## A target density: choosing among crystals of four elements

To find which of 11 crystals of four elements has a density of 3.54 g/cm³, within 0.20 g/cm³, we run PW91 calculations in VASP 6.6.1 on one candidate at a time. Here are the candidates with their known mean atomic mass:

\begin{tabular}{lrr}
\hline
candidate & structure & mean atomic mass (u) \\
\hline
W2MoSi3Ge3 & C2 & 85.1 \\
Mg2ScNbO6 & P4/mmm & 28.2 \\
BaHf2SnO6 & P4/mmm & 70.9 \\
VW2Si5Ge & I4mm & 70.2 \\
Ba3ZrHf2O9 & P-3m1 & 66.9 \\
Ga2InAsP2 & P3m1 & 65.2 \\
Zn6Te2Se3S & P3m1 & 76.4 \\
ScAl2InN4 & P-42m & 33.7 \\
ZrHfSiO6 & P3m1 & 43.8 \\
K2TaNbO6 & Imm2 & 44.8 \\
HfTiWN3 & P3m1 & 75.4 \\
\hline
\end{tabular}

Earlier results for crystals of four elements show that those with a higher mean atomic mass mostly have a higher density. We use this to guide the choice. Candidate one is Zn6Te2Se3S, and its density is 5.09 g/cm³. This lies above the target. A crystal with a lower mean atomic mass comes next, namely Ga2InAsP2 (65.2 u), and the result is 4.58 g/cm³. The last two results give a linear estimate of about 42.4 u for the mean atomic mass. Of the remaining crystals, ZrHfSiO6, at 43.8 u, is nearest, and it gives 7.19 g/cm³. The rule of thumb fails for ZrHfSiO6: its result moved away from the target. The mean atomic mass is not the whole story, so we go on. To come down, we choose Mg2ScNbO6, whose mean atomic mass is lower, at 28.2 u. Its result is 3.63 g/cm³. This crystal meets the target within the tolerance, and the search ends after four runs.